### Search among crystals of space group P3m1 for a crystal with the wanted band gap

Which of 13 crystals of space group P3m1 has a band gap of 1.490 eV, within 0.090 eV? We calculate the band gap for one candidate at a time with PBEsol in SIESTA 5.4.2. All calculations use structures relaxed beforehand with r2SCAN.

The mean atomic mass of each candidate is already known and appears in the table below.

| candidate | mean atomic mass (u) |
|---|---|
| WMoSiC | 80.0 |
| Si4GeC5 | 24.5 |
| Al5GaAs6 | 54.5 |
| CoNi2W2Si4 | 72.9 |
| Ni3Pt2Si3Ge2 | 79.6 |
| Al3InN4 | 31.5 |
| Si3CO8 | 18.7 |
| Ga3AlN4 | 36.5 |
| SrAlSnH | 58.6 |
| ZrSi4C5 | 26.4 |
| ZnCuO2 | 40.2 |
| Al2In2P3N | 48.8 |
| TaNbAs2 | 105.9 |

The search draws on earlier results for crystals of space group P3m1, which show that a higher mean atomic mass mostly comes with a smaller band gap.

A calculation on Ni3Pt2Si3Ge2 opens the search and returns 0.000 eV.

This is too low, so the next candidate has a lower mean atomic mass: Al5GaAs6, at 54.5 u. It gives 1.356 eV.

A straight line through the last two results puts the target at a mean atomic mass of about 52.0 u. Of the remaining candidates, Al2In2P3N comes nearest (48.8 u) and gives 0.000 eV.

For Al2In2P3N, the rule of thumb fails: the result moves away from the target. The mean atomic mass is therefore only a rough guide, and we keep searching. Since the value is too low, the next choice is Si4GeC5, with a lower mean atomic mass of 24.5 u. The calculation returns 1.573 eV.

With this result, the crystal matches the target, and the search finishes.